We search among 9 crystals that contain sulfur for a crystal with a maximum zone-centre phonon frequency without LO shift of 330 cm⁻¹, within 2 cm⁻¹. We calculate the maximum zone-centre phonon frequency without LO shift for one candidate at a time with r2SCAN+rVV10 in VASP. For each candidate, the mean nearest-neighbour distance is known from earlier calculations, as the following table shows.

| candidate | structure | mean nearest-neighbour distance (Å) |
|---|---|---|
| HfS2 | CdI2 type | 2.54 |
| MgCdHgS3 | P3m1 | 2.49 |
| TiS2 | CdI2 type | 2.42 |
| Bi2Te2S | R-3m | 3.02 |
| Hf2Se3S | P3m1 | 2.62 |
| HgSnS2 | R3m | 2.59 |
| ZrS2 | CdI2 type | 2.57 |
| GeS | Pnma | 2.43 |
| W3Te5S | Cm | 2.58 |

The choice of candidates follows a trend seen in earlier results for crystals that contain sulfur. In these, a larger mean nearest-neighbour distance usually comes with a lower maximum zone-centre phonon frequency without LO shift.

1. The search begins with TiS2, which yields 380 cm⁻¹.
2. To bring the value down, we move to HgSnS2, which has a larger mean nearest-neighbour distance (2.59 Å). Its result is 306 cm⁻¹.
3. From a straight line through the two most recent results, the target corresponds to a mean nearest-neighbour distance of about 2.53 Å. The closest remaining crystal is HfS2 (2.54 Å), with a result of 337 cm⁻¹.
4. A straight line through the last two results puts the target at a mean nearest-neighbour distance of about 2.55 Å. Of the remaining candidates, ZrS2 comes closest (2.57 Å) and gives 329 cm⁻¹.

The crystal thus meets the target of 330 cm⁻¹, and no further candidate is needed.